**Be (hcp): in-plane stress as a function of biaxial strain in the (0001) plane**

For Be (hcp), the biaxial strain in the (0001) plane was sought at which the in-plane stress equalled 4.0 GPa to within 0.5 GPa. The in-plane stress was calculated with AM05 using SIESTA. No settings other than -1.6, -0.8, +0.8 and +1.6 % could be used for the runs.

The first run, at +1.6 %, gave 5.7 GPa. The current value was too high, and because more stretching needs more tensile stress, the search turned to the side this implied. At +0.8 % the result was 3.0 GPa. Between the neighbouring settings +0.8 % and +1.6 % the value passed the target of 4.0 GPa, yet both results remained outside the tolerance. Setting +0.8 % gave the closest value, 3.0 GPa, and a straight line through the two results reached the target near +1.10 %.